Y2Sc2InN5 (I4mm): in-plane stress as controlled by biaxial strain in the (001) plane

Using MACE-MPA-0 in MACE 0.3.16, the biaxial strain in the (001) plane was adjusted from run to run to bring the in-plane stress of Y2Sc2InN5 (I4mm) to 6.01 GPa, within 0.60 GPa. The available settings are limited to -2, -1, +1 and +2 %.

The search begins at -1 %, which yields -3.45 GPa. The current value is too low, and more stretching needs more tensile stress. The search therefore continued with +1 %, which produced 3.23 GPa. On a straight-line estimate the target falls at about +1.8 %, so the next run is at the nearest setting, +2 %. It gives 6.05 GPa. As this is close enough to the target of 6.01 GPa, no further runs were needed.